Tuning the mean nearest-neighbour distance of Te2Se (C2) through the thickness of a film with (100) faces

We look for the thickness of a film with (100) faces that gives Te2Se (C2) a mean nearest-neighbour distance of 2.656 Å, within 0.002 Å, using PBEsol calculations in GPAW 26.7.0. The available runs cover 7.2, 10.8, 14.4 and 18 Å and nothing in between.

We start at 18 Å and obtain 2.664 Å. The search began at one boundary of the settings, where the value proved too high. Moving to the only side left, it tries 10.8 Å and finds 2.646 Å. The results at 10.8 Å and 18 Å bracket the target. A run at 14.4 Å, between them, yields 2.656 Å. The value meets the target of 2.656 Å within the tolerance. The search is complete after three runs.